# Picking one of the crystals that contain lead by its formation energy

Which of 10 crystals that contain lead has a formation energy of -2.41 eV/atom, give or take 0.08 eV/atom? To answer this, we calculate the formation energy of one candidate after another, using PBE in the unnamed code. Earlier calculations already give the mean nearest-neighbour distance for each candidate, as listed in the following table.

```
candidate    structure  mean nearest-neighbour distance (Å)
NiPtRh2Pb8        P422                                 2.93
ZrTiPb2O6         I4/m                                 2.14
HgPbS2            P3m1                                 2.66
ScPb2BiO6        Fm-3m                                 2.26
Pb2SeS            P4mm                                 2.95
HgSnPb4Se6       P-3m1                                 3.04
Ti2SnPbO6       P4/mmm                                 2.14
BaSrHfPbO6       F-43m                                 2.27
MgCdSn2PbS5       Amm2                                 2.66
BaMnPbSb          Imm2                                 3.08
```

Since earlier results for crystals that contain lead show that those with a larger mean nearest-neighbour distance mostly have a higher formation energy, we let the mean nearest-neighbour distance guide our choice. We begin the search with ScPb2BiO6, obtaining a formation energy of -1.55 eV/atom. Too high. A crystal with a smaller mean nearest-neighbour distance should bring us closer, so we try ZrTiPb2O6 with 2.14 Å, which gives -2.36 eV/atom. This is the crystal we wanted, found after two runs.